For InP (zinc blende), we vary the biaxial strain in the (001) plane and calculate the in-plane stress with PBEsol in GPAW 26.7.0 until it meets 0.78 GPa, within 0.20 GPa. The search is limited to the settings -2, -1, +1 and +2 %.

Starting at -1 %, the calculation gives -0.93 GPa. The value so far is too low. Since more stretching needs more tensile stress, the search moves to +1 %, which gives 0.87 GPa.

That is within the tolerance, which ends the search after two runs. Interpolated between the runs, exactly 0.78 GPa lies at roughly +0.90 %.